The aim is to find the pressure giving GaInCu2S4 (I-42m) a change in volume per atom of −1.7 %, accurate to 0.2 %. Each run is a PBEsol calculation in VASP. The runs are restricted to 1.5, 3, 4.5 and 6 GPa. No other settings can be used.

A first calculation at 4.5 GPa yields −4.8 %. That falls short of the target. To find out which way to go, we add a run at 3 GPa, and it gives −3.3 %. The linear estimate based on the last two results is about 1.4 GPa, so the next run is at 1.5 GPa, the nearest available setting. It gives −1.7 %. The run at 1.5 GPa gives −1.7 %, which meets the target, so the search ends here after three runs.